The question here is at which thickness of a film with (001) faces the surface energy of ZrSi2 (Cmcm) reaches 1.75 J/m², within 0.01 J/m². We answer it with SevenNet-0 calculations in SevenNet. Only the following settings are available for runs: 3.7, 5.5, 7.3 and 9.1 Å.

The first run, at 3.7 Å, gives 1.77 J/m². With the first run at the end of the range already too high, every remaining candidate lies on one side. The workflow picks 5.5 Å and obtains 1.75 J/m². The result falls within the tolerance, which completes the search.